Using the unnamed code with HSE03, the minimum direct gap was computed candidate by candidate to find which of 12 crystals of two elements comes to 1.972 eV within 0.200 eV. The geometries used here come from an earlier relaxation with PBEsol.

Already available for all candidates is the mean atomic mass, as listed here.

\begin{tabular}{lrr}
\hline
candidate & structure & mean atomic mass (u) \\
\hline
CO2 & P6\_222 & 14.7 \\
InN & wurtzite & 64.4 \\
ZrO2 & P4\_2/nmc & 41.1 \\
MgO & wurtzite & 20.2 \\
Si9Ge5 & R3m & 44.0 \\
ZrO2 & I4/m & 41.1 \\
ScN & P6\_3/mmc & 29.5 \\
FeSe2 & Pnnm & 71.3 \\
CdO & wurtzite & 64.2 \\
ZrO2 & Pca2\_1 & 41.1 \\
InAs & zinc blende & 94.9 \\
FeS2 & Pnnm & 40.0 \\
\hline
\end{tabular}

Since, for crystals of two elements, a higher mean atomic mass has mostly been found together with a smaller minimum direct gap, this trend served as a guide for the choice.

Calculation starts with InAs, which gives 0.294 eV. Since the value falls short, a candidate with a lower mean atomic mass comes next. That is FeSe2 (71.3 u), which gives 1.896 eV. Hence this crystal is the one being looked for, and no further candidates need to be examined.